This section traces a search for the pressure at which the mean nearest-neighbour distance of LaYO3 (P3m1) equals 2.3215 Å, within 0.0040 Å, based on PBE calculations performed in Quantum ESPRESSO 7.5. No settings other than 0, 5, 10 and 20 GPa were considered in the runs.

A first calculation at 0 GPa gives a value of 2.3337 Å. The current value is too high, and the physics offers a clear guide here: pressure usually brings the atoms closer together. Following this, the search turns to 10 GPa, where the value is 2.2934 Å.

A linear estimate from the last two results places the target near 3.0 GPa. We therefore run at 5 GPa, the closest available setting, and obtain 2.3128 Å. Between the adjacent settings 0 GPa and 5 GPa, the results enclose the target of 2.3215 Å, but each lies outside the tolerance, so no setting qualifies. The closest result, 2.3128 Å, comes from 5 GPa. A linear estimate puts the crossing at about 2.9 GPa.